## Matching a required longitudinal speed of sound within a set of crystals of space group P-4m2

Among 15 crystals of space group P-4m2, one with a longitudinal speed of sound of 4.66 km/s (within 0.20 km/s) is sought. Candidates are calculated one after the other with PBEsol in Quantum ESPRESSO. Already known for each candidate is the mean atomic mass, as listed here:

\begin{tabular}{lr}
\hline
candidate & mean atomic mass (u) \\
\hline
ScAl2Ga3N6 & 32.7 \\
Al3GaSb4 & 79.7 \\
Al2CS & 24.5 \\
SiGeSn2 & 84.5 \\
B2AsP & 31.9 \\
ZnBeSe2 & 58.1 \\
GaInAs2 & 83.6 \\
Li2MgZnAs2 & 42.2 \\
SiGe3 & 61.5 \\
B2PN & 16.7 \\
Be2TeS & 44.4 \\
Zn2TeSe & 84.3 \\
Al2SbP & 51.7 \\
Li2Al2SiGe & 28.1 \\
Al4AsP3 & 34.5 \\
\hline
\end{tabular}

Earlier results for crystals of space group P-4m2 indicate that those with a higher mean atomic mass mostly have a lower longitudinal speed of sound, and the choice was guided by this.

A first calculation for ZnBeSe2 yields 5.00 km/s. Too high a value is obtained, so the search moves to a higher mean atomic mass. SiGe3, at 61.5 u, gives 5.60 km/s. Against expectation from mean atomic mass, the result for SiGe3 is further off. Thus mean atomic mass is not all that counts, and the search proceeds. As the result is above the target, Al3GaSb4 was chosen next for its higher mean atomic mass (79.7 u). This gives 4.52 km/s. The result lies within tolerance, so this is the crystal being searched for.